The search covers 16 crystals that contain lanthanum. The goal is a band gap within 0.2 eV of 3.9 eV, computed with r2SCAN in GPAW for one candidate after another. The formation energy of every candidate is known from earlier calculations and listed below.

\begin{tabular}{lr}
\hline
candidate & formation energy (eV/atom) \\
\hline
LaCuO2 (R-3m) & -2.4775 \\
LaCu5 (P6/mmm) & -0.1434 \\
LaLuScAlO6 (R3) & -3.5119 \\
LaGe2 (P6/mmm) & -0.7069 \\
La2Ti2O7 (Fd-3m) & -3.5649 \\
LaYSc2O6 (R32) & -3.7871 \\
Li2LaGa (Heusler) & -0.3063 \\
NaLaTi2O6 (Imm2) & -3.2979 \\
La2LuAlO6 (R3) & -3.4632 \\
La2TaNbO8 (P2) & -3.4753 \\
LaLuSc2O6 (Pm) & -3.6780 \\
La2MnAlSe6 (Fm-3m) & -1.2994 \\
LaTaPb2O6 (C2/m) & -2.5055 \\
La2YScO6 (P-3m1) & -3.3734 \\
La2BC3 (Amm2) & -0.2435 \\
LaTiAl2O6 (P-3m1) & -3.0940 \\
\hline
\end{tabular}

In earlier results on crystals that contain lanthanum, the band gap was mostly smaller for those with a higher formation energy. This trend guides the choice.

1. NaLaTi2O6 is calculated first and gives 2.5 eV.
2. To raise the value, the next choice has a lower formation energy: LaYSc2O6, with −3.7871 eV/atom, giving 4.6 eV.
3. A linear estimate from the last two results places the target near a formation energy of −3.6240 eV/atom. The closest candidate left is LaLuSc2O6, at −3.6780 eV/atom, which yields 3.7 eV.

With this result, the crystal fits the target of 3.9 eV, and no further candidates are needed. The search took three runs.